Finding the strain along [11-20] under uniaxial stress that gives ZrSe2 (CdI2 type) a target minimum optical phonon frequency

We look for the strain along [11-20] under uniaxial stress at which ZrSe2 (CdI2 type) has a minimum optical phonon frequency of 110.87 cm⁻¹, within 0.50 cm⁻¹, and run PBE+D3(BJ) calculations in GPAW to find it. Runs exist only at the following settings: -4.5, -3, -1.5 and 0 %.

Starting at 0 %, the calculation gives 100.57 cm⁻¹. The search opens at the extreme setting, and the result falls short of the target. Settings on one side are all that is left, and the next run, at -1.5 %, yields 101.06 cm⁻¹. The direction is right but the step is too small. A run further on, at -4.5 %, gives 112.14 cm⁻¹. The target lies between the results at -4.5 % and -1.5 %, so the next run goes to -3 %, between them. It gives 111.00 cm⁻¹. This meets the target. The answer is -3 %, which gives 111.00 cm⁻¹.